# C-axis lattice thermal conductivity at 300 K of La2O3 (P-3m1) as a function of pressure

At which pressure does the c-axis lattice thermal conductivity at 300 K of La2O3 (P-3m1) come to 2.9 W/(m K), within a tolerance of 0.4 W/(m K)? This is established through calculations with PET-MAD-S 1.6 using UPET 0.3.1. Results can be obtained at 0, 2.5, 5, 7.5 and 10 GPa, and at no other settings.

The search begins at 10 GPa, where the result is 10.6 W/(m K). At the limit of the range the value obtained was higher than required. The search therefore moves inward to 7.5 GPa, for which the calculation gives 8.1 W/(m K). According to a linear estimate from the last two runs, the target lies at about 2.3 GPa. The calculation is carried out at 2.5 GPa, the nearest available setting, and produces 4.0 W/(m K). A linear estimate based on the last two results places the target near 1.2 GPa. The run is therefore made at 0 GPa, the closest available setting, and yields 2.7 W/(m K). The value falls within the accepted tolerance, which brings the search to an end after four runs.